Our target is a density of 7.179 g/cm³, with a tolerance of 0.400 g/cm³. The candidates are 14 crystals of four elements. We compute their densities one by one with MS-B86bl in VASP 6.6.1.

The following table lists the mean atomic mass of each candidate, which is known beforehand.

| candidate | structure | mean atomic mass (u) |
|---|---|---|
| Zr2Ti2CuAg | P4mm | 75 |
| Ba2HfTiO6 | Fm-3m | 60 |
| AlIn3Sb3N | P3m1 | 94 |
| Ga2InBi2As | I-4m2 | 125 |
| HfTaWC3 | Imm2 | 97 |
| Ba2TiNbO6 | Fm-3m | 51 |
| TaAlCoIr | P4mm | 115 |
| AlIn3P3N | P3m1 | 60 |
| Ba2ZrTiO6 | Fm-3m | 51 |
| AlNiCuIr | Pmmm | 85 |
| ZnSiAsP | I2_12_12_1 | 50 |
| Ga2Cu2Se3S | C2 | 67 |
| CoNi2PdSi4 | Pm | 49 |
| Ga2Cu2SeS3 | C2 | 55 |

Earlier results give us a guide for crystals of four elements. The mean atomic mass and the density mostly rise together in them. So a higher mean atomic mass points to a higher density.

Step 1: calculate ZnSiAsP. The result is 4.058 g/cm³.

We are below the target. We therefore move to a higher mean atomic mass. The candidate Zr2Ti2CuAg has 75 u and gives 6.811 g/cm³.

The crystal Zr2Ti2CuAg satisfies the target of 7.179 g/cm³ with 6.811 g/cm³. The search used two runs.